# Finding the thickness of a film with (11-20) faces that gives MgZnO2 (R3m) a chosen mean nearest-neighbour distance

Wanted is the thickness of a film with (11-20) faces at which the mean nearest-neighbour distance of MgZnO2 (R3m) comes to 1.924 Å, give or take 0.002 Å. The answer comes from calculations with PET-OMat-S in UPET. The available settings are limited to 4.9, 6.5, 8.1 and 9.7 Å.

A first calculation at 9.7 Å yields 1.946 Å.

At the extreme setting of the first run, the value is too high. This leaves settings on one side only. The search moves to 6.5 Å. It gives 1.923 Å. The result is close enough to the target. No further runs are needed.